### Selection among crystals that contain aluminium of a crystal with a prescribed formation energy

The aim is to identify, among 12 crystals that contain aluminium, one with a formation energy of −0.21 eV/atom within 0.04 eV/atom. The candidates are calculated one after the other with PBEsol in VASP.

The table below lists the mean nearest-neighbour distance of the candidates, as obtained in earlier calculations.

| candidate | structure | mean nearest-neighbour distance (Å) |
|---|---|---|
| Ga3AlN4 | Pm-3m | 2.091 |
| Zn2AlCu5 | I4/mmm | 2.552 |
| AlGa2As2P | P3m1 | 2.406 |
| TaAl5 | R32 | 2.739 |
| Al2CO | I-42d | 1.928 |
| ScAlAsP | Cc | 2.439 |
| AlIn2As2P | Cm | 2.460 |
| Sc2AlGaInN5 | Imm2 | 2.134 |
| AlInB4P3N3 | Cm | 1.776 |
| LaY2Al3O9 | Cm | 1.903 |
| AlB4P5 | R3m | 1.993 |
| NaAlGa | P4/nmm | 2.804 |

Among crystals that contain aluminium, earlier results indicate that the formation energy is mostly higher where the mean nearest-neighbour distance is larger. The candidates are selected with this in mind. A value of −0.26 eV/atom results for AlInB4P3N3, the first candidate. To raise the result, a crystal with a larger mean nearest-neighbour distance is required, and LaY2Al3O9, with 1.903 Å, is selected. It gives −3.19 eV/atom. The result for LaY2Al3O9 moved away from the target, contrary to the rule of thumb, so the mean nearest-neighbour distance evidently does not account for everything. The search is continued. A crystal with a larger mean nearest-neighbour distance is needed because the last value is too low. The choice falls on TaAl5 (mean nearest-neighbour distance 2.739 Å), which gives −0.19 eV/atom. With −0.19 eV/atom, TaAl5 meets the target of −0.21 eV/atom, after three runs.